This search looks among 11 crystals that contain silver for a Fermi velocity of 2.61 ×10⁵ m/s, within 0.30 ×10⁵ m/s, calculating one candidate at a time with optB88-vdW in SIESTA 5.4.2. Structures used here come from an earlier relaxation with PBEsol.

Known values of mean atomic mass for all candidates are as follows.

| candidate | mean atomic mass (u) |
|---|---|
| NiAg2Sn (F-43m) | 98.29 |
| Co2NiAg (Pmm2) | 71.11 |
| LiGaAgPt (F-43m) | 94.90 |
| Ag2PtSn (F-43m) | 132.38 |
| Co2AgIr (Pmm2) | 104.49 |
| ScGaAgPt (F-43m) | 104.41 |
| CoAg2 (fluorite) | 91.56 |
| GaInAgPt (F-43m) | 121.87 |
| Ni2AgSn (Heusler) | 85.99 |
| BaGaAg2 (R-3m) | 105.70 |
| Ag2PdSn (F-43m) | 110.22 |

The choice is guided by earlier results for crystals that contain silver: those with a higher mean atomic mass mostly have a higher Fermi velocity. The search begins with NiAg2Sn, which gives 7.86 ×10⁵ m/s. Ni2AgSn follows, as its mean atomic mass of 85.99 u is lower and the last result was too high. The result is 6.34 ×10⁵ m/s. Too high. Next comes Co2NiAg, whose mean atomic mass is lower at 71.11 u, and it gives 2.35 ×10⁵ m/s. This matches the target of 2.61 ×10⁵ m/s within the tolerance, and after three runs the crystal sought has been found.